I looked for a crystal with an effective hole mass of 0.619 mₑ, within 0.020 mₑ, among 8 crystals that contain selenium, working through them one at a time with MS2 in GPAW. From earlier calculations, the band gap of each candidate is already known, as the table below shows.

```
candidate    structure  band gap (eV)
CaSe         rock salt          2.525
MgZnSeS           P3m1          2.217
KLaSe2            R-3m          2.534
MgSe          wurtzite          3.392
Cd4TeSeS2           Cm          0.782
CdSe       zinc blende          0.921
ZnCdSeS            R3m          1.483
RbAuSe            Cmcm          2.061
```

In earlier results for crystals that contain selenium, the ones with a larger band gap mostly have a larger effective hole mass too, so I picked candidates with that in mind. The first candidate was RbAuSe, with an effective hole mass of 0.890 mₑ. This was too high, which called for a smaller band gap. I chose CdSe at 0.921 eV, and the result was 0.216 mₑ. A linear estimate from the last two results gives a band gap of roughly 1.603 eV, so I took ZnCdSeS, the nearest of those left at 1.483 eV, and got 0.298 mₑ. We have now finished three runs without finding a suitable crystal. Taken together, the search rule and the results suggest a band gap somewhere between 1.483 eV and 2.061 eV, with 0.619 mₑ as the value we were after, but there is no candidate left to try in that range. For reference, the closest value came from RbAuSe, which gave 0.890 mₑ.